Choosing the biaxial strain in the (0001) plane that gives C (P6_3/mmc) a wanted maximum zone-centre phonon frequency without LO shift

We look for the biaxial strain in the (0001) plane at which C (P6_3/mmc) has a maximum zone-centre phonon frequency without LO shift of 1380.6 cm⁻¹. A deviation of up to 8.0 cm⁻¹ is accepted. The calculations use rVV10 in Quantum ESPRESSO. Runs can be carried out at 0, +1, +2 and +3 % and at no other settings.

The search starts at 0 %. The result is 1490.2 cm⁻¹.
With the starting setting at the edge of what is available and its result above the target, the search can only proceed in one direction. It moves to +1 %, where the calculation returns 1433.3 cm⁻¹.
A straight line through the last two runs reaches the target at about +1.9 %. The nearest available setting is +2 %. It gives 1377.9 cm⁻¹.
The result falls inside the tolerance. The search is complete.